Which of 16 films that contain tungsten had a surface energy of 0.96 J/m², within 0.09 J/m²? The surface energy was calculated for one candidate at a time with PBE in VASP 6.6.1. Below are the candidates together with their mean nearest-neighbour distance, as found in earlier calculations.

| candidate | crystal structure | film | mean nearest-neighbour distance (Å) |
|---|---|---|---|
| HgWTeO6(100) | P-42_1m | 8.0 Å | 1.8733 |
| WP(100) | Pnma | 8.6 Å | 2.4506 |
| VWN2(10-10) | P-3m1 | 9.7 Å | 2.0539 |
| NbW(010) | Cmme | 9.2 Å | 2.7448 |
| TiWO4(100) | I-4m2 | 7.9 Å | 1.9012 |
| W2Si3Ge(010) | Amm2 | 9.2 Å | 2.5408 |
| WMoN2(100) | Imm2 | 5.7 Å | 2.0932 |
| WMo3(0001) | R-3m | 4.6 Å | 2.4789 |
| Nb3W(110) | Fm-3m | 9.2 Å | 2.7375 |
| NbW2Si6(100) | C2/m | 8.0 Å | 2.5620 |
| NbWO4(010) | Cmmm | 7.1 Å | 1.9647 |
| W2MoSi6(010) | Immm | 7.9 Å | 2.5503 |
| IrW(001) | Pmma | 14.6 Å | 2.7232 |
| WSi2(0001) | P6_222 | 11.1 Å | 2.5063 |
| W3Mo(010) | Immm | 9.0 Å | 2.6885 |
| Nb2WCN2(010) | Amm2 | 4.4 Å | 2.1273 |

Earlier results for films that contain tungsten showed that those with a larger mean nearest-neighbour distance mostly had a higher surface energy, and this guided the choice. The first candidate was WP(100), with a surface energy of 2.21 J/m². Since the value was above the target, NbWO4(010) was tried next, with a smaller mean nearest-neighbour distance of 1.9647 Å. The result was 0.97 J/m². This was the crystal in question, since its value lay within the tolerance of the target.